At which pressure does the volume per atom of Pt3Sn (Cu3Au type) reach 16.52 Å³, within 0.03 Å³? This is answered by calculations with PBE in CP2K. Within this protocol, a run can be made at each of 0, 2.5, 5 and 7.5 GPa, and at no setting outside this list.

The first run, at 7.5 GPa, gives 16.35 Å³. Because pressure lowers the volume per atom, a result that is too low tells us which side to search next. The protocol takes 2.5 GPa and obtains 16.72 Å³. Assuming a straight-line dependence through the last two runs, the target would be met at about 5.2 GPa. At 5 GPa, the nearest available setting, the result is 16.53 Å³. With this the target of 16.52 Å³ is met within the tolerance, and the search is complete.